At which share of Al replaced by Ga does the band gap of Al3InO6 (R3) come to 3.73 eV, within 0.08 eV? Calculations with PBEsol in Quantum ESPRESSO give the answer. Keep in mind that runs exist for 0, 33.3, 66.7 and 100 % only.

We start at 66.7 %, which gives 2.66 eV. Too low. Since one point says nothing about the direction, we make a second run at 100 %, which gives 2.15 eV. The value moved in the wrong direction. A run on the other side, at 33.3 %, gives 3.18 eV. The last step went the right way but not far enough, so the next run is at 0 %, further on. It gives 3.68 eV. This meets the target within the tolerance. In total the search took four runs.